Using VASP with PBE, we calculate the minimum direct gap of one candidate at a time until one of the 10 crystals of three elements comes within 0.100 eV of 0.873 eV.

Earlier calculations provide the formation energy for all candidates, listed here.

| candidate | structure | formation energy (eV/atom) |
|---|---|---|
| Al2In3As5 | Cm | -0.327 |
| Zr3TiO8 | Amm2 | -3.272 |
| ZrTiS4 | P2_1/m | -1.323 |
| GaInN2 | P-4m2 | -0.133 |
| CaHfO3 | cubic perovskite | -3.264 |
| In6AsP5 | Pmm2 | -0.231 |
| HfSnO4 | C2/m | -2.577 |
| AlGa4As5 | R3m | -0.375 |
| SrSnSe3 | Pnma | -0.933 |
| Li5In3O4 | Pm | -1.249 |

The search is guided by a trend seen in earlier results for crystals of three elements, where a higher formation energy mostly goes with a smaller minimum direct gap.

The search starts at GaInN2, and the minimum direct gap we obtain is 0.186 eV. We fell short, so next comes SrSnSe3, whose formation energy of -0.933 eV/atom is lower. Its result is 0.428 eV. The linear estimate gives a formation energy of about -2.404 eV/atom. The nearest candidate left is HfSnO4, whose formation energy is -2.577 eV/atom, and its result is 2.833 eV. Drawing a straight line through the two latest results, we expect the target at a formation energy of about -1.237 eV/atom. We take Li5In3O4, at -1.249 eV/atom, and obtain 0.878 eV. This result agrees with 0.873 eV within the tolerance, and the search ends with this crystal after four runs.